The task is to find which of 9 crystals that contain lanthanum has a band gap of 3.0 eV, within 0.1 eV. The band gap is computed with PBEsol in Quantum ESPRESSO, one candidate at a time. The structures used here were first relaxed with r2SCAN. The tabulated values were then calculated on those fixed structures. We already have the mean atomic mass for all candidates, as listed here.

| candidate | structure | mean atomic mass (u) |
|---|---|---|
| LaPt | Cmcm | 167.0 |
| LaTa2AlS8 | C2 | 65.4 |
| LaYO3 | Pnma | 55.2 |
| LaAuGe | P6_3mc | 136.2 |
| LaPd | Cmcm | 122.7 |
| LaYSc2O6 | P-3m1 | 41.4 |
| La3NbO7 | Cmcm | 56.5 |
| La2MgAu2Sn | P3m1 | 135.8 |
| LaTa2AlSe8 | C2 | 96.6 |

Earlier results for crystals that contain lanthanum show that those with a higher mean atomic mass mostly have a smaller band gap. We use this to guide the choice of the next candidate. First up is LaYO3, with a calculated band gap of 4.5 eV. Too high. We move to a crystal with a higher mean atomic mass, namely LaTa2AlSe8 (96.6 u), which gives 0.2 eV. The last two results, joined by a straight line, indicate a mean atomic mass of about 69.6 u. The next candidate is therefore LaTa2AlS8, whose mean atomic mass of 65.4 u is closest, and the calculation gives 0.7 eV. To bring the value up toward the target, we try a lower mean atomic mass. La3NbO7, at 56.5 u, gives 2.9 eV. This crystal meets the target of 3.0 eV within the tolerance, so it is the one we were looking for, found after four runs.